At which biaxial strain in its plane does the mean nearest-neighbour distance of Hf3SeS5 (single layer) reach 2.5329 Å, within 0.0008 Å? Calculations with PBEsol in VASP answer this. The data set covers -0.75, 0, +0.75 and +1.5 % and no other settings.

First run: at 0 %, 2.5389 Å. So far the result is too high. We know that stretching a crystal usually moves its atoms apart. This points to -0.75 %, which gives 2.5333 Å. That is within the tolerance. In total the search took two runs.